**How a crystal with a target minimum direct gap is picked out from crystals that contain selenium**

The task is to find which of 13 crystals that contain selenium has a minimum direct gap of 1.147 eV, within 0.060 eV. For this, the minimum direct gap of one candidate after another is calculated with LDA, using Quantum ESPRESSO 7.5. Before these calculations, the crystal structures had been relaxed with r2SCAN. The following table lists the mean atomic mass of each candidate, which is already known.

\begin{tabular}{lr}
\hline
candidate & mean atomic mass (u) \\
\hline
GaInSeS (Pmn2\_1) & 74 \\
HfSe2 (Pca2\_1) & 112 \\
Mg3CdSeS3 (Amm2) & 45 \\
Mg3Cd3Te5Se (P3m1) & 94 \\
Cd4Te3Se (I-42m) & 114 \\
ZnCd3Te3Se (R3m) & 108 \\
Be3CdSeS3 (Amm2) & 39 \\
Cd5SeS4 (Imm2) & 77 \\
InTlSe2 (I4/mcm) & 119 \\
HfTiSe4 (P2\_1/m) & 90 \\
Ge2TeSe (Cm) & 88 \\
Mg3Te2Se (C222) & 68 \\
SnSe2 (Fd-3m) & 92 \\
\hline
\end{tabular}

Among crystals that contain selenium, a higher mean atomic mass has mostly been found together with a smaller minimum direct gap in earlier results. The search is guided by this rule. To begin with, the minimum direct gap of ZnCd3Te3Se is calculated. It is 0.159 eV. The value is too low. The next candidate is therefore GaInSeS, whose mean atomic mass of 74 u is lower, and 1.380 eV is found for it. From the last two results, a straight line suggests a mean atomic mass of about 80 u. The candidate closest to this is Cd5SeS4, with 77 u, and a value of 0.584 eV is found. Here a search is seen to end without a result. The guiding rule and the values obtained so far suggest that the wanted mean atomic mass lies between 74 u and 77 u. However, no remaining candidate has a mean atomic mass in this window, so no further run is made. The closest value, 1.380 eV, belongs to GaInSeS.